Which crystal should we pick? The candidates are 9 crystals that contain arsenic. The goal is an effective electron mass of 0.567 mₑ, within 0.010 mₑ. We compute the effective electron mass of each candidate separately, with r2SCAN in VASP.

Before we start, here is the band gap of each candidate, taken from earlier calculations.

```
candidate            band gap (eV)
Al8SbAs4PN2 (Fmm2)            0.82
Al4Sb3As (Amm2)               0.85
Al2GaInSbAsP2 (Cm)            0.34
Al2GaB2As5 (Imm2)             0.67
K2NaAsCl6 (Fm-3m)             3.40
Al5Ga3In4As6P6 (P1)           1.09
In5AsP4 (Cm)                  0.81
Na2SnBiAsS6 (P3)              1.16
Ag3AsS3 (R3c)                 1.33
```

For crystals that contain arsenic, past results show a trend. When the band gap is larger, the effective electron mass is mostly larger as well. We let this guide the search.

Our first calculation is for Al2GaB2As5. It gives 0.349 mₑ. With the result below the target, the search moved to Na2SnBiAsS6, whose band gap is larger at 1.16 eV, and obtained 0.454 mₑ. From a straight line through the last two results, we expect the target near a band gap of 1.69 eV. Among those left, Ag3AsS3 is nearest, with 1.33 eV. There we get 0.471 mₑ. Since the value is too low, a crystal with a larger band gap is chosen next. This is K2NaAsCl6, with 3.40 eV, and it gives 0.562 mₑ. We have found the crystal we were looking for. The search is over.